Crystals that contain cadmium: locating a target formation energy

Among 9 crystals that contain cadmium, the one sought has a formation energy of −0.59 eV/atom, allowing 0.04 eV/atom. Its formation energy is obtained candidate by candidate with PBE in VASP 6.6.1. Earlier calculations give the mean nearest-neighbour distance of each candidate, as listed below.

```
candidate    structure  mean nearest-neighbour distance (Å)
Cd5Te3Se2           Cm                                2.742
MgCd2Ag3         P-3m1                                2.896
Zn2CdCuO4         P3m1                                2.023
Cd4Sb6ICl           C2                                2.807
ZnCd3TeSe2S         Pm                                2.559
Cd3Hg2Se2S3        R3m                                2.602
Sc3Ta3Cd2        P-4m2                                2.990
MgCd2SnO4         Pmm2                                2.093
Cd7Te2Se2S3       Imm2                                2.640
```

For crystals that contain cadmium, earlier results show that the formation energy is mostly higher where the mean nearest-neighbour distance is larger. This rule guides which candidate comes next.

A first calculation, for MgCd2SnO4, yields −1.43 eV/atom. Since the result falls short of the target, Cd5Te3Se2 follows, its mean nearest-neighbour distance being larger at 2.742 Å. The result is −0.52 eV/atom. From a linear estimate the target lies near a mean nearest-neighbour distance of 2.692 Å. Among the candidates left, Cd7Te2Se2S3 at 2.640 Å is closest. It returns −0.56 eV/atom. This crystal matches the target of −0.59 eV/atom and is the one that was looked for. The search ends after three runs.